Our question is at what biaxial strain in the (0001) plane the strain normal to the plane of WS2 (P6_3/mmc) reaches 0.4 %, allowing a tolerance of 0.1 %. To answer it, we run calculations with LDA in Quantum ESPRESSO 7.5. Only -2.4, -1.2, +1.2 and +2.4 % are available as settings for the runs, and any answer must be chosen from among them.

A first run at +1.2 % gives us -0.6 %. Because the current value is too low, we need to push it the other way. Here a basic physical fact helps: a crystal that is stretched in a plane usually gets thinner across it. Following it, we choose -1.2 % and obtain 0.4 %. This is close enough to 0.4 % to count as a match, so no further runs are needed. In total we made two runs.